Search over biaxial strain in its plane for a target minimum direct gap of BN (single layer)

This section determines the biaxial strain in its plane for which BN (single layer) has a minimum direct gap of 5.97 eV, with a tolerance of 0.01 eV. The calculations were done with Quantum ESPRESSO at the HSE06 level. The input structures were relaxed with PBEsol prior to this work. Settings other than 0, +0.8, +1.6 and +2.4 % cannot be run.

At 0 %, the calculated value is 6.12 eV. Starting from an end setting gave a result that is too high. The search therefore proceeds in the one direction left open, to +1.6 %, where the result is 5.99 eV. The target has not yet been reached in this direction, and +2.4 % is tried next. The result is 5.93 eV. The target of 5.97 eV falls between the results for +1.6 % and +2.4 %, which are neighbouring settings, but neither result is within the tolerance. No available setting meets the target. The nearest result is 5.99 eV, from +1.6 %. A straight line between the two results gives 5.97 eV at about +1.87 %.

The table below gives the complete sequence of runs.

\begin{tabular}{lr}
\hline
strain (\%) & minimum direct gap (eV) \\
\hline
0 & 6.12 \\
1.6 & 5.99 \\
2.4 & 5.93 \\
\hline
\end{tabular}